To find which of 8 crystals that contain tantalum came to a Debye temperature of 418 K, within 10 K, candidates were calculated singly in SIESTA with vdW-DF.

Below, each candidate is listed with its volume per atom, taken from earlier calculations.

| candidate | structure | volume per atom (Å³) |
|---|---|---|
| HfTaC2 | P-4m2 | 15.333 |
| TaCdO3 | cubic perovskite | 13.286 |
| LiTaO3 | R3c | 11.120 |
| TaZnO3 | cubic perovskite | 12.922 |
| KTaO3 | cubic perovskite | 13.281 |
| TaHgO3 | cubic perovskite | 13.383 |
| Li2TaNbO6 | R-3 | 11.156 |
| TaCo3 | Cu3Au type | 12.434 |

The search was guided by a trend seen earlier for crystals that contain tantalum: where the volume per atom was larger, the Debye temperature was mostly lower.

1. First, TaCdO3 was taken, giving a Debye temperature of 376 K.
2. Since the value fell short of the target, the next candidate was TaZnO3, with a smaller volume per atom of 12.922 Å³. Its result was 413 K.

With this result the crystal sought was found, and no further candidates were calculated.